# The ionisation energy of films that contain selenium and the search for a target value

Which of 16 films that contain selenium has an ionisation energy of 5.49 eV, within 0.07 eV? We calculated the ionisation energy with PBEsol in GPAW 26.7.0, one candidate at a time.

We list below the mean nearest-neighbour distance of each candidate. The values come from earlier calculations.

| candidate | crystal structure | film | mean nearest-neighbour distance (Å) |
|---|---|---|---|
| Cu2GeSe3(010) | Cc | 11.7 Å | 2.37 |
| Zn2BeSeS2(010) | Imm2 | 16.7 Å | 2.19 |
| Ge2SnSe2S(11-20) | P3m1 | 4.0 Å | 2.53 |
| Cd2SeS(11-20) | P3m1 | 6.3 Å | 2.50 |
| NaLiY2Se4(010) | C2/m | 10.1 Å | 2.74 |
| Zn4Te2SeS(11-20) | P3m1 | 4.1 Å | 2.39 |
| Pb2SeS(100) | Pmn2_1 | 8.6 Å | 2.78 |
| ZnCdTeSe(11-20) | P3m1 | 6.4 Å | 2.49 |
| Cd3Te2Se(100) | I-4m2 | 6.7 Å | 2.68 |
| MgCdSeS(11-20) | P3m1 | 8.3 Å | 2.46 |
| ZnCd2SeS2(100) | I-4m2 | 4.1 Å | 2.37 |
| Rb2Se3(110) | Cmc2_1 | 12.5 Å | 2.78 |
| SnSeS(110) | I4_1md | 5.3 Å | 2.51 |
| Ga2Se3(0001) | P6_122 | 16.0 Å | 2.40 |
| SnPb2TeSe2(010) | Imm2 | 12.4 Å | 2.88 |
| PdSeS(100) | Pca2_1 | 8.5 Å | 2.28 |

Earlier results for films that contain selenium show that those with a larger mean nearest-neighbour distance mostly have a lower ionisation energy. We used this to guide the choice.

NaLiY2Se4(010) was calculated first. It gives 4.67 eV. The value is too low. The next candidate, Cd2SeS(11-20), has a smaller mean nearest-neighbour distance of 2.50 Å and gives 5.95 eV. A straight line through the last two results points to a mean nearest-neighbour distance near 2.59 Å. The nearest candidate left is Ge2SnSe2S(11-20) (2.53 Å), and it gives 4.88 eV. To raise the result, we chose SnSeS(110), whose mean nearest-neighbour distance is smaller (2.51 Å). This gives 5.49 eV. The result lies within the tolerance. This crystal is the one sought for a target of 5.49 eV, found after four runs.